Among 8 aluminium vacancies in crystals that contain ruthenium, which one has a defect formation energy of 5.008 eV, within 0.200 eV? We calculate the defect formation energy one candidate at a time with r2SCAN in VASP. To start with, this is the maximum shift of a host atom of each candidate from earlier calculations:

\begin{tabular}{lrrr}
\hline
candidate & crystal structure & defect & max. shift of a host atom (Å) \\
\hline
NbAlRu2 & Heusler & Al vacancy, cell of 31 atoms & 0.0 \\
TiNbAl2Ru4 & P4/mmm & Al vacancy (site 1 of 2), cell of 31 atoms & 0.0 \\
Al8Cu3Ru & C222 & Al vacancy (next to 11 Al and 4 Cu), cell of 35 atoms & 0.1 \\
Al4NiRhRu2 & Pmm2 & Al vacancy (next to 6 Al, 2 Rh and 6 Ru), cell of 31 atoms & 0.1 \\
Al3Ru2 & I4/mmm & Al vacancy (next to 9 Al and 5 Ru), cell of 24 atoms & 0.2 \\
Al4Ir2Ru2Mo & P3m1 & Al vacancy (next to 1 Ir, 3 Mo and 6 Ru), cell of 35 atoms & 1.2 \\
Al4CuRu & P4/mmm & Al vacancy, cell of 23 atoms & 0.3 \\
Al2Ru & Fddd & Al vacancy, cell of 23 atoms & 0.2 \\
\hline
\end{tabular}

So, going by earlier results for aluminium vacancies in crystals that contain ruthenium, a larger maximum shift of a host atom mostly means a lower defect formation energy, and that is how the candidate is chosen. Our first pick is the Al vacancy in Al4NiRhRu2. It comes out at 4.549 eV. The value is too low. The next choice is therefore the Al vacancy in NbAlRu2, which has a smaller maximum shift of a host atom of 0.0 Å, and its result is 4.993 eV. So the search stops here, since this crystal is the one we were after, found after two runs.